### The maximum gap near the Fermi level of barium-doped crystals and the search for a target value

Which of 14 barium-doped crystals has a maximum gap near the Fermi level of 4.2 eV, within 0.2 eV? We calculated the maximum gap near the Fermi level with PBEsol in VASP 6.6.1, one candidate at a time.

Earlier calculations provide the change in volume per atom for all candidates. The table lists them.

| candidate | crystal structure | defect | change in volume (%) |
|---|---|---|---|
| KBe2BO3F2 | R32 | Ba-doped, cell of 36 atoms | 3.229 |
| LuYO3 | P3m1 | Ba-doped, +1% biaxial strain in the (0001) plane, cell of 30 atoms | 3.406 |
| K4CdAs2 | R-3m | Ba-doped, cell of 28 atoms | −0.408 |
| CsKH2 | R-3m | Ba-doped, cell of 28 atoms | −1.504 |
| CsF | rock salt | Ba-doped, cell of 32 atoms | 1.288 |
| K2TaNbO6 | Fm-3m | Ba-doped, cell of 40 atoms | 0.821 |
| KNiF3 | cubic perovskite | Ba-doped, cell of 30 atoms | 3.125 |
| NaLaScNbO6 | C2/m | Ba-doped, cell of 40 atoms | 1.132 |
| LaCrO3 | R-3c | Ba-doped, cell of 40 atoms | 0.083 |
| K2ZrO3 | Pnma | Ba-doped, cell of 24 atoms | 1.632 |
| CsRbH2 | P4/mmm | Ba-doped, cell of 32 atoms | 0.988 |
| SrAu2O4 | I4_1/a | Ba-doped, cell of 28 atoms | 2.119 |
| HfSiO4 | I4_1/amd | Ba-doped, cell of 48 atoms | 4.202 |
| Rb2PdCl6 | Fm-3m | Ba-doped, cell of 36 atoms | −2.816 |

For barium-doped crystals, earlier results show that the maximum gap near the Fermi level is mostly larger where the change in volume per atom is larger. The search made use of this.

The first candidate is Ba-doped NaLaScNbO6. Its maximum gap near the Fermi level is 3.1 eV.

To raise the result, we chose Ba-doped SrAu2O4, whose change in volume per atom is larger (2.119 %). This gives 1.5 eV.

The result for Ba-doped SrAu2O4 runs against the expected trend. So the change in volume per atom does not fully determine the outcome. To raise the result, we chose Ba-doped HfSiO4, whose change in volume per atom is larger (4.202 %). This gives 4.8 eV.

A linear estimate places the target near a change in volume per atom of 3.823 %. The closest remaining candidate is Ba-doped LuYO3, with 3.406 %, which gives 4.3 eV.

The result lies within the tolerance. This crystal is the one sought for a target of 4.2 eV, found after four runs.